Search over pressure for a set lattice parameter a in SrBiSbO6 (P312)

This entry looks for the pressure at which SrBiSbO6 (P312) has a lattice parameter a of 5.364 Å, within 0.006 Å. The runs use PBEsol in the unnamed code. The choice of setting is limited to 0, 5, 10, 15 and 20 GPa.

The first calculation is done at 15 GPa. It gives 5.345 Å. The last result was too low. The choice of the next setting follows from the fact that pressure usually shortens the lattice parameters. That setting is 5 GPa. It yields 5.396 Å.

By a straight line through the last two results, the target lies at about 11.3 GPa. 10 GPa is the nearest setting that can be used. It gives 5.367 Å. The target is met at 10 GPa, where the value is 5.367 Å.